The question here is at which share of S replaced by Se the lattice parameter b of SnS2 (R-3m) reaches 3.7481 Å, within 0.0090 Å, and we answer it with rev-vdW-DF2 calculations in VASP. We're limited here, because the only settings available for a run are 0, 33.3, 66.7, 91.7 and 100 %.

Beginning at 66.7 %, the result is 3.8123 Å. That's above the target. Since one run can't tell us the direction, we add a run at 0 %, which gives 3.6883 Å. The linear estimate from the last two runs is about 32.2 %. We take 33.3 %, as close as we can get, which gives 3.7507 Å. This lands close enough to 3.7481 Å, so we are done after three runs.